# Finding the biaxial strain in the (100) plane that gives Sc6GaN7 (Immm) the wanted in-plane stress

The target is an in-plane stress of -5.285 GPa for Sc6GaN7 (Immm), within 0.500 GPa. I varied the biaxial strain in the (100) plane and calculated each setting with PBEsol in VASP. The runs are limited to -1, -0.5, +0.5 and +1 %.

The first run, at +0.5 %, gives 2.373 GPa. The current value is too high. The relevant fact here is that more stretching needs more tensile stress. Following it, the next setting is -1 %. That run gives -4.997 GPa. This is close enough to -5.285 GPa. The search ends after two runs.